Calculations with GFN1-xTB, run in tblite, are used here to find the biaxial strain in the (001) plane that brings the minimum optical phonon frequency of In2AsP (P-4m2) to 39 cm⁻¹ within 1 cm⁻¹. Here the choice is restricted: a run can be set up at -2.4, -1.2, 0, +1.2 and +2.4 %, but nowhere else.

A first calculation is made at 0 %. It returns 33 cm⁻¹.

With the value too low and no direction yet known, the next calculation goes to +2.4 %. It returns 39 cm⁻¹. That is within the tolerance, so the search ends after two runs.